**Finding the biaxial strain in its plane at which MnBi2Te4 (single layer) reaches a target electron affinity**

The question is at what biaxial strain in its plane the electron affinity of MnBi2Te4 (single layer) equals 4.779 eV, give or take 0.030 eV. Each run is a PBEsol calculation in GPAW. The available settings are 0, +1.5, +3 and +6 %, and no others.

At 0 %, the result is 4.156 eV. Too low on the first run, at the edge of the range. Only one direction is left to search. With +3 %, the result is 4.393 eV.

The direction is right but the step was too short. Going further, to +6 %, gives 4.782 eV. Close enough to the target of 4.779 eV. The search ends after three runs.

The table below lists every run so far, earliest first.

| strain (%) | electron affinity (eV) |
|---|---|
| 0 | 4.156 |
| 3 | 4.393 |
| 6 | 4.782 |